At which strain along [0001] under uniaxial stress does the density of InAlN2 (P3m1) come to 5.35 g/cm³, within a tolerance of 0.01 g/cm³? To answer this, a series of PET-OMat-S calculations was run in UPET. Calculations are available only at -1, 0, +1 and +2 %, so the answer can be given only in terms of these settings.

The first run, at +2 %, gives 5.26 g/cm³.
The value obtained so far is too low, and since stretching a crystal usually lowers its density, the next run was placed at 0 %, which gave 5.32 g/cm³.
The last two runs, joined by a straight line, suggest that the target lies at about −1.0 %. The next run therefore uses −1 %, the nearest setting available, and gives 5.35 g/cm³.
Since this agrees with the target of 5.35 g/cm³ within the tolerance, no further runs are needed.